### The mean nearest-neighbour distance of CoSi (P2_13) as a function of biaxial strain in the (001) plane

The goal is a mean nearest-neighbour distance of 2.290 Å for CoSi (P2_13), with a tolerance of 0.002 Å. We vary the biaxial strain in the (001) plane and calculate each case with PBEsol in VASP 6.6.1. The choice is restricted. Runs are possible at -3, -2, -1 and 0 %, and not at values in between.

The first run, at −2 %, gives 2.273 Å.
Here the result is too low. Since stretching a crystal usually moves its atoms apart, we can tell where to look rather than guess. The next run uses −1 %, and it yields 2.290 Å.
We are now within the tolerance, and the search is complete.